Among 11 crystals of space group Pmc2_1, we look for one with a minimum direct gap of 1.515 eV, to within 0.040 eV. Candidates are calculated one after another with r2SCAN+rVV10 in VASP. The crystal structures had been relaxed with rev-vdW-DF2 before these calculations.

Each candidate comes with its mean atomic mass, which is already known:

| candidate | mean atomic mass (u) |
|---|---|
| WSnO5 | 55 |
| WMoTe3S | 116 |
| SrGeS2 | 56 |
| HfWO5 | 63 |
| WCl2O2 | 57 |
| Ge2SeS | 64 |
| WMoO6 | 47 |
| GePbS2 | 86 |
| ZrWO5 | 51 |
| GeSnS2 | 64 |
| TiWO5 | 45 |

The choice of candidate rests on a trend from earlier results for crystals of space group Pmc2_1. Those with a higher mean atomic mass mostly show a smaller minimum direct gap.

First comes WMoTe3S, whose minimum direct gap is 0.923 eV. The value falls short of the target. A crystal with a lower mean atomic mass is next, GePbS2 with 86 u, and it gives 1.490 eV. The match is within the tolerance, so the search over crystals is complete.